### W3Mo2 (C2/m): finding the right biaxial strain in the (001) plane for a target in-plane stress

Take W3Mo2 (C2/m). Which biaxial strain in the (001) plane gives it an in-plane stress of 7.86 GPa, to within 0.90 GPa? We'll find out by running PBEsol in SIESTA. The choices are -1.6, -0.8, +0.8 and +1.6 %. Those are the only settings we can run.

Start with -0.8 %. It comes out at -4.70 GPa.

The last value was too low. We know more stretching needs more tensile stress. That tells us the side to search. +1.6 % is next, and it gives 8.43 GPa. That is inside the tolerance. We end the search after two runs.